To identify which of 13 point defects in crystals that contain tin reaches a change in volume per atom of 2.8 % within 0.2 %, the change in volume per atom is calculated candidate by candidate with PBE+D3(BJ) as implemented in VASP. The following table lists the candidates together with their distance to the site's neighbours, taken from earlier calculations.

| candidate | crystal structure | defect | mean distance to neighbours (Å) |
|---|---|---|---|
| MoSnS4 | P-6m2 | 11.1% In | 2.58 |
| Sn3Se5S | P3m1 | I-doped, cell of 36 atoms | 3.05 |
| Sn3SeS5 | Cm | 6.67% As | 2.70 |
| ZnSn2O3 | P2_1/m | Cd-doped, cell of 24 atoms | 2.33 |
| ZrSnSe3S | Cm | Ta-doped, cell of 36 atoms | 2.56 |
| Sn2TeS3 | P3m1 | Sb-doped, cell of 24 atoms | 2.85 |
| TiSnTe2S2 | P3m1 | Ga-doped, cell of 24 atoms | 2.37 |
| PtSnSe2S2 | P3m1 | Nb-doped, cell of 24 atoms | 2.54 |
| ZrSn4Se2S8 | P3m1 | 8.33% Bi | 2.78 |
| BaSnF4 | P4/nmm | Bi-doped, cell of 24 atoms | 2.33 |
| TiSnSe4 | P-3m1 | 6.25% Bi | 3.09 |
| SnPbI4 | R-3m | Al-doped, cell of 24 atoms | 2.97 |
| SnO | P4/nmm | In-doped, cell of 32 atoms | 2.34 |

The choice of candidates was guided by earlier results for point defects in crystals that contain tin, according to which those with a larger distance to the site's neighbours mostly show a larger change in volume per atom.

A value of -1.3 % is found for the first candidate, Ga-doped TiSnTe2S2. The value is too low, and I-doped Sn3Se5S, having a larger distance to the site's neighbours of 3.05 Å, is therefore examined. It gives 2.7 %. This crystal meets the target within the tolerance and is thus the one being looked for.